Among 15 crystals of space group P3m1, a crystal is sought whose Debye temperature equals 312.07 K to within 9.00 K. Candidates are calculated one after the other with PBE in VASP. The mean nearest-neighbour distance of each candidate is known from earlier calculations and is listed below.

| candidate | mean nearest-neighbour distance (Å) |
|---|---|
| GaIn2As3 | 2.584 |
| Zn4Te3Se | 2.602 |
| Ga2InAs2P | 2.497 |
| Ga3AsP2 | 2.398 |
| GaIn2P3 | 2.479 |
| Al2InAsP2 | 2.450 |
| MgZn2O3 | 1.995 |
| YInN2 | 2.211 |
| YAlN2 | 2.012 |
| Ga3As2N | 2.232 |
| TaNbC | 2.196 |
| Mg3HgS4 | 2.483 |
| GaIn2Sb3 | 2.784 |
| ZnCd2SeS2 | 2.511 |
| Zn4TeSeS2 | 2.425 |

The choice is guided by earlier results for crystals of space group P3m1, in which those with a larger mean nearest-neighbour distance mostly have a lower Debye temperature.

The search begins with Ga3AsP2, which gives 387.50 K. This is too high, so a crystal with a larger mean nearest-neighbour distance is taken next: Zn4Te3Se, whose mean nearest-neighbour distance is 2.602 Å. It gives 224.72 K. A straight line through the last two results puts the target at a mean nearest-neighbour distance of about 2.493 Å. Of those left, Ga2InAs2P comes nearest (2.497 Å), and it gives 305.21 K. The search is complete, since this crystal meets the target, 312.07 K.